### Finding the right pressure for the mean nearest-neighbour distance of Al2AsP (R3m)

The aim was a mean nearest-neighbour distance of 2.395 Å for Al2AsP (R3m), within 0.003 Å, by adjusting the pressure. All runs were PBEsol calculations in GPAW. Bear in mind that the only settings available for runs are 0, 1.5, 3 and 6 GPa.

The first run, at 3 GPa, gave 2.368 Å. Because pressure usually brings the atoms closer together, a value that is too low tells you which side of the range to search. I therefore went to 0 GPa and got 2.395 Å. That falls within the tolerance, so no further runs were needed.